### Cd4Te2SeS (Pmm2): adjusting the share of Cd replaced by Zn to reach a given formation energy

Our question concerns Cd4Te2SeS (Pmm2): what share of Cd replaced by Zn brings its formation energy to -0.5513 eV/atom, give or take 0.0010 eV/atom? To find out, we run MACE-MPA-0 calculations in MACE. You are limited to the settings 0, 25, 50, 75 and 100 %, and no runs can be made at values in between.

We begin with a run at 75 %, which gives -0.5719 eV/atom. That is below the target, but one point is not enough to know in which direction to move. A second run at 100 % gives -0.5892 eV/atom. A straight line through the last two runs reaches the target at about 45 %. The nearest available setting is 50 %, and it gives -0.5539 eV/atom. The result improved but did not reach the target, so we continue to 25 %, where the calculation gives -0.5475 eV/atom. The search ends without a match. The neighbouring settings 25 % and 50 % give results on either side of the target of -0.5513 eV/atom, but neither falls within the tolerance. The closer of the two is 50 %, with -0.5539 eV/atom, and a straight line between the two results would reach the target at about 40 %.